**Search over pressure for a specified volume per atom of TaRuS4 (P2_1/c)**

The aim is to establish, by r2SCAN calculations in VASP, the pressure at which the volume per atom of TaRuS4 (P2_1/c) equals 15.4 Å³ to within 0.1 Å³. Calculations can only be run at the following settings: 0, 5, 10 and 15 GPa.

The first run, at 10 GPa, gives 15.9 Å³. The value so far is too high. Since pressure lowers the volume per atom, the next setting is 15 GPa, on the side this indicates. It gives 15.5 Å³. This meets the target of 15.4 Å³ within tolerance. The search is complete after two runs.